Calculations with PBE+D3(BJ) in VASP were used to find the biaxial strain in the (0001) plane that brings the in-plane stress of Te (P3_121) to 0.62 GPa within 0.10 GPa. Calculations are available only at -3, -1.5, +1.5 and +3 %.

The initial calculation at -3 % yields -1.49 GPa.

The value obtained so far is too low, and more stretching needs more tensile stress. The search therefore moved to -1.5 %, where the result is -0.68 GPa.

From a straight line through the previous two runs, the target is expected at about +0.9 %. The next run was therefore made at +1.5 % and gives 0.55 GPa.

The deviation from the target of 0.62 GPa is within the tolerance, and the search ends after three runs.